### Search among crystals that contain titanium for a given bulk modulus

Which of 10 crystals that contain titanium has a bulk modulus of 266 GPa, within 8 GPa? The bulk modulus is calculated with PET-OMat-S in UPET, one candidate at a time.

Earlier calculations give the formation energy of all candidates. They are collected in the following table.

| candidate | formation energy (eV/atom) |
|---|---|
| TiZnCu2Se2S2 (Aem2) | -0.6135 |
| HfTi2NbN4 (C2/m) | -1.5847 |
| HfTiAl3C4 (P-6m2) | -0.4809 |
| Ti2V2Si3Ge (Fmm2) | -0.3756 |
| HfTiN2 (P-3m1) | -1.4835 |
| HfTi4N5 (I4/m) | -1.7782 |
| CsTi2P2 (I4/mmm) | -0.8237 |
| TiMn2Co4Sb (P4/mmm) | -0.2010 |
| TiTaSi (P3_212) | -0.4081 |
| Ti2InCN2 (Cm) | -0.6326 |

In earlier results for crystals that contain titanium, the bulk modulus is mostly lower where the formation energy is higher. This was taken as a guide for the search among crystals that contain titanium. First run, TiTaSi: bulk modulus 165 GPa. Too low. Next is CsTi2P2, whose formation energy is lower (-0.8237 eV/atom). Result: 31 GPa. CsTi2P2 does not follow the rule of thumb: its result moved away from the target. Factors besides the formation energy matter. Search continued. Since the result is too low, HfTi4N5 follows, its formation energy being lower at -1.7782 eV/atom. It gives 264 GPa. This crystal is the one sought, and the search ends here.